We searched 13 crystals of space group P3m1 that contain sulfur for one with a maximum zone-centre phonon frequency without LO shift of 268.1 cm⁻¹, within 8.0 cm⁻¹, calculating the maximum zone-centre phonon frequency without LO shift of each candidate in turn with PET-MAD-S 1.6+D3(BJ) in UPET.

We started from the mean nearest-neighbour distance of the candidates, which earlier calculations had already provided, as given below.

| candidate | mean nearest-neighbour distance (Å) |
|---|---|
| Ga8Te2Se3S3 | 2.442 |
| Zr2HfSe3S3 | 2.599 |
| In4SeS3 | 2.552 |
| Al8Te2Se3S3 | 2.450 |
| Al4TeSeS2 | 2.434 |
| Ga3In5Se6S2 | 2.540 |
| MgBeHgS3 | 2.291 |
| HfSeS | 2.583 |
| Ga4Te2SeS | 2.482 |
| Hg2TeS | 2.621 |
| Sn4Se3S5 | 2.620 |
| Ga3InS4 | 2.381 |
| In8Te2Se3S3 | 2.651 |

For crystals of space group P3m1 that contain sulfur, earlier results had shown that the mean nearest-neighbour distance and the maximum zone-centre phonon frequency without LO shift mostly moved in opposite directions, with a larger mean nearest-neighbour distance giving a lower maximum zone-centre phonon frequency without LO shift. We relied on this when choosing.

Al8Te2Se3S3 was taken first, and its maximum zone-centre phonon frequency without LO shift came out at 454.5 cm⁻¹. Since the value was too high, the next candidate had a larger mean nearest-neighbour distance. This was In8Te2Se3S3, with a mean nearest-neighbour distance of 2.651 Å, and it gave 265.6 cm⁻¹. With this result close enough to 268.1 cm⁻¹, the search among the crystals was complete.